Of 9 crystals with the hcp structure, the one whose maximum zone-centre phonon frequency without LO shift equals 88 cm⁻¹ to within 7 cm⁻¹ is to be identified. Calculations are done singly, with vdW-DF-cx using SIESTA 5.4.2. The table below lists the mean nearest-neighbour distance of the candidates, taken from previous calculations.

| candidate | mean nearest-neighbour distance (Å) |
|---|---|
| Tl | 3.4320 |
| Cu | 2.5318 |
| Ti | 2.8510 |
| In | 3.3505 |
| Ag | 2.8934 |
| Cd | 2.9505 |
| Os | 2.6780 |
| Au | 2.9076 |
| Mg | 3.1805 |

In earlier work on crystals with the hcp structure, crystals with a larger mean nearest-neighbour distance have mostly shown a lower maximum zone-centre phonon frequency without LO shift. The next candidate is chosen with this in mind.

The search began with Au. Its maximum zone-centre phonon frequency without LO shift came out as 161 cm⁻¹. The value lies above the target. The next calculation was for Mg, which has a larger mean nearest-neighbour distance (3.1805 Å), and the result was 264 cm⁻¹. For Mg, the result moved in the wrong direction. This shows that the mean nearest-neighbour distance is not all that matters. The search continues with the remaining candidates. As the value is too high, the search moved to a larger mean nearest-neighbour distance, choosing Tl (3.4320 Å). The calculation gave 86 cm⁻¹. With a result of 86 cm⁻¹, Tl lies within the tolerance. In total, three runs were needed.